**Matching a required band gap of TiO2 (C2/m) through the biaxial strain in the (001) plane**

Using PBE in VASP, we searched for the biaxial strain in the (001) plane at which the band gap of TiO2 (C2/m) came to 2.96 eV, within 0.01 eV. The atomic positions and cell shapes came from an earlier relaxation with LDA. Because runs were possible at -3, -1.5, 0, +1.5 and +3 % only, the search was restricted to this set of settings.

The first setting tried was +1.5 %, and the result was 2.82 eV. The value was below the target. Since one run could not show the direction, a second run was made at 0 %, which gave 2.89 eV.

A linear estimate based on the last two runs gave about −1.5 %. The run at the nearest available setting, −1.5 %, gave 2.96 eV. This met the target of 2.96 eV within the tolerance, so the search was complete.